For TiCo (CsCl type), the biaxial strain in the (001) plane required for a Fermi velocity of 4.143 ×10⁵ m/s within 0.004 ×10⁵ m/s is located by successive r2SCAN runs in VASP 6.6.1. Calculations are available only at the following settings: -1.5, -0.75, 0, +0.75 and +1.5 %.

The search starts at -0.75 %, giving 4.191 ×10⁵ m/s. This is above the target. A second run at 0 % establishes the direction and gives 4.168 ×10⁵ m/s.

The linear estimate is +0.82 %. The nearest setting, +0.75 %, is calculated next and gives 4.143 ×10⁵ m/s. As this is within tolerance of the target value, no further runs are needed.